Which strain along [001] under uniaxial stress brings the transverse strain of CdTe (zinc blende) to 1.29 %, within 0.10 %? Calculations with PBEsol in Quantum ESPRESSO 7.5 can answer this. Calculations can only be run at the following settings: -3, -1.5, +1.5 and +3 %.

At -1.5 %, the calculation gives 0.61 %.

Because a crystal that is stretched in one direction usually shrinks across it, and the current value is too low, the appropriate next step is -3 %. The run there gives 1.24 %.

This meets the target within the tolerance. The search is complete after two runs.